A minimum direct gap of 2.66 eV, within 0.03 eV, is wanted from one of 10 crystals that contain molybdenum. Calculations with PBE0@PBE in GPAW 26.7.0 test the candidates one after another. The structures were relaxed beforehand with rev-vdW-DF2.

The candidates and their known mean atomic mass are as follows.

```
candidate,mean atomic mass (u)
WMoTe4 (Pmma),132
WMoS4 (Pmma),68
Mo2Te3Se (P3m1),109
WMoTe2Se2 (Pm),115
W3MoSe7S (P3m1),103
WMoO6 (Pm),47
WMo2S6 (P3m1),63
WMoTe4 (Cm),132
Mo4Te7S (Pm),109
MoSe2 (R3m),85
```

For crystals that contain molybdenum, earlier results show that a higher mean atomic mass mostly goes with a smaller minimum direct gap. This guides the choice.

We start with WMoTe2Se2, which gives 2.19 eV. That is too low. So we take a crystal with a lower mean atomic mass: W3MoSe7S, at 103 u. It gives 2.39 eV. The last two results, joined by a straight line, point to a mean atomic mass of about 87 u. Nearest among the remaining crystals is MoSe2, with 85 u. Its result is 2.62 eV. The value is too low. Next comes WMo2S6, whose mean atomic mass is lower, at 63 u. It gives 2.75 eV. A straight line through the last two results puts the target at a mean atomic mass of about 78 u. The closest remaining candidate is WMoS4, at 68 u. It gives 2.66 eV. That matches the target of 2.66 eV. The search ends here.